Setting the mean nearest-neighbour distance of Cd3Te2S (Cm) by biaxial strain in the (001) plane

For Cd3Te2S (Cm), the biaxial strain in the (001) plane is varied until the mean nearest-neighbour distance equals 2.6328 Å within 0.0020 Å. Each run is a PET-OMAD-S calculation in UPET 0.3.1. Only the settings -2.4, -1.2, 0, +1.2 and +2.4 % can be run.

The first run, at 0 %, gives 2.6412 Å. Status: too high. Because stretching a crystal usually moves its atoms apart, the search moves to −2.4 %, which yields 2.6237 Å. From a straight line through the two latest results, the target falls at roughly −1.2 %. The closest available setting is −1.2 %. It yields 2.6321 Å. This satisfies the tolerance, so no further runs are needed. Total: three runs.